I want to know at which biaxial strain in the (001) plane the density of MgGa2O4 (spinel) reaches 4.96 g/cm³, within 0.01 g/cm³. I answer this with PBE calculations in VASP 6.6.1. The available runs cover -2, -1, 0, +1 and +2 % and nothing in between.

The run at 0 % comes out at 5.00 g/cm³.

At this point the value was too high, and it is known that stretching a crystal usually lowers its density. Following that, I tried +1 %, which gave 4.96 g/cm³. This lies close enough to the target of 4.96 g/cm³, and I stopped after two runs.